Which of 13 crystals that contain germanium has a band gap of 0.53 eV, to within 0.10 eV? The band gap is obtained candidate by candidate from AM05 calculations in VASP 6.6.1. The calculations start from structures that had already been relaxed with PBEsol. For each candidate, the mean atomic mass is available in advance:

| candidate | structure | mean atomic mass (u) |
|---|---|---|
| CoPtSiGe | Pm | 89 |
| SiGe3 | P-4m2 | 61 |
| Si4Ge3SnC8 | R3m | 34 |
| SiGe5P8 | Pm | 46 |
| Si4Ge | C2 | 37 |
| NiPdSiGe | P2_1/m | 66 |
| HfSi2GeO8 | Imm2 | 36 |
| Cs2Ge2BrCl5 | Cmmm | 67 |
| WMoSi2Ge2 | I4_1md | 80 |
| Si3Ge3N8 | Pm | 30 |
| Mg2Ge2N3Cl3 | R3 | 34 |
| Fe3Co6Si2Ge | P-3m1 | 54 |
| HfFe6Ge6 | P6/mmm | 73 |

For crystals that contain germanium, previous results show a smaller band gap in most cases where the mean atomic mass is higher. This relation directs the search.

The search begins with SiGe3, whose band gap comes out as 0.39 eV. Since the result is too low, Fe3Co6Si2Ge is chosen next for its lower mean atomic mass (54 u). Its calculation yields 0.00 eV. Contrary to the guide, the result for Fe3Co6Si2Ge lies further from the target. The mean atomic mass alone does not decide the outcome, so the search proceeds. As the result falls short of the target, the next candidate has a lower mean atomic mass. This is SiGe5P8, at 46 u, which gives 0.00 eV. The value lies below the target. The search therefore moves to Si4Ge, with a lower mean atomic mass of 37 u, and obtains 0.49 eV. This crystal is therefore the one sought, and the search ends.